# Cu3SbS4 (I-42m): finding the biaxial strain in the (100) plane that gives the wanted density

We want the density of Cu3SbS4 (I-42m) to be 5.02 g/cm³, give or take 0.01 g/cm³. The setting we change is the biaxial strain in the (100) plane. Each run is an LDA calculation in CP2K 2026.2. Pick from -3, -1.5, 0, +1.5 and +3 %. Those are the only settings we can run.

The first try is at 0 %, and it gives 4.91 g/cm³. With the value too low, we look to what we know: stretching a crystal usually lowers its density. This points to -3 %, which gives 5.02 g/cm³. This is close enough to the target of 5.02 g/cm³, and we stop after two runs.